The aim is to find the biaxial strain in the (001) plane at which the band gap of SrSnO3 (Imma) reaches 1.94 eV, within 0.02 eV. Calculations with TPSS in VASP 6.6.1 answer this. Each crystal structure had first been relaxed using PBE. The calculations are available only at the following settings: -1.5, -0.75, 0, +0.75 and +1.5 %.

At +0.75 %, the result is 1.70 eV. The result lies below the target. To find the direction, a second run follows at -0.75 %, giving 1.88 eV. The last two runs suggest, by a linear estimate, a setting of about -1.25 %. The closest available one is -1.5 %. It gives 1.95 eV. This result lies within the tolerance, so the search ends here.